**Screening crystals with the half-Heusler structure for bulk modulus**

We seek, among 15 crystals with the half-Heusler structure, a crystal whose bulk modulus is 91 GPa to within 6 GPa. Each candidate is calculated in turn using PET-OMat-S in UPET. The mean nearest-neighbour distance of each candidate is known from earlier calculations and is listed below.

```json
[
  {"candidate": "YNiBi", "mean nearest-neighbour distance (Å)": 2.8091},
  {"candidate": "HfPtSi", "mean nearest-neighbour distance (Å)": 2.6381},
  {"candidate": "GaCuSi", "mean nearest-neighbour distance (Å)": 2.5085},
  {"candidate": "PtIrSi", "mean nearest-neighbour distance (Å)": 2.4600},
  {"candidate": "YbNiSb", "mean nearest-neighbour distance (Å)": 2.7170},
  {"candidate": "LuPtBi", "mean nearest-neighbour distance (Å)": 2.8857},
  {"candidate": "InAgAu", "mean nearest-neighbour distance (Å)": 2.8233},
  {"candidate": "CaMgGe", "mean nearest-neighbour distance (Å)": 2.9426},
  {"candidate": "TaIrSn", "mean nearest-neighbour distance (Å)": 2.6972},
  {"candidate": "NiCuSi", "mean nearest-neighbour distance (Å)": 2.3514},
  {"candidate": "ZrCoP", "mean nearest-neighbour distance (Å)": 2.4644},
  {"candidate": "CoPtSi", "mean nearest-neighbour distance (Å)": 2.3868},
  {"candidate": "NaZnP", "mean nearest-neighbour distance (Å)": 2.6605},
  {"candidate": "FeNiSb", "mean nearest-neighbour distance (Å)": 2.5410},
  {"candidate": "TiCoBi", "mean nearest-neighbour distance (Å)": 2.6120}
]
```

The choice is guided by a trend seen in earlier results for crystals with the half-Heusler structure: a larger mean nearest-neighbour distance mostly comes with a lower bulk modulus.

A first calculation, for CoPtSi, yields a bulk modulus of 193 GPa.

The value exceeds the target, so the choice moves to a larger mean nearest-neighbour distance. TaIrSn (2.6972 Å) gives 188 GPa.

The result exceeds the target. We therefore choose CaMgGe, whose mean nearest-neighbour distance is larger (2.9426 Å), and obtain 36 GPa.

Linear estimate from the last two points: a mean nearest-neighbour distance of about 2.8538 Å. The closest remaining candidate is InAgAu, at 2.8233 Å, which gives 62 GPa.

From the last two results, a linear estimate gives a mean nearest-neighbour distance of roughly 2.6902 Å. Among the candidates left, YbNiSb is nearest with 2.7170 Å. The result is 95 GPa.

The search therefore ends with this crystal.